### Crystals of space group Pmmn: looking for a suitable density

Here is the search for a density of 10.2 g/cm³, within 0.3 g/cm³, among 9 crystals of space group Pmmn. The density was calculated for one candidate at a time, with PET-OMAD-S in UPET 0.3.1.

The table below lists each candidate together with its mean atomic mass, known beforehand.

```
candidate  mean atomic mass (u)
Nb2S5                     49.44
Sc4AlInN6                 33.81
Nb2O5                     37.97
Nb2SiC                    56.48
Ta2O5                     63.13
Cu2AuSn                  110.69
RuB2                      40.90
HfNbSi2                   81.89
V2O5                      25.98
```

Earlier results for crystals of space group Pmmn show that those with a higher mean atomic mass mostly have a higher density, and I used that to guide the choice.

Ta2O5 was calculated first and gave a density of 7.6 g/cm³. Being below the target, this pointed towards a higher mean atomic mass, so I took HfNbSi2 next, with a mean atomic mass of 81.89 u, and got 8.3 g/cm³. The value falls short, which calls for a higher mean atomic mass. Cu2AuSn, with 110.69 u, gave 11.9 g/cm³. I've come to the end of the search without finding a match. Going by the results so far and the rule we've been searching by, the crystal we want should have a mean atomic mass between 81.89 u and 110.69 u, but none of the candidates I haven't yet tried falls in that range. Over three runs in all, the nearest I got was Cu2AuSn, at 11.9 g/cm³.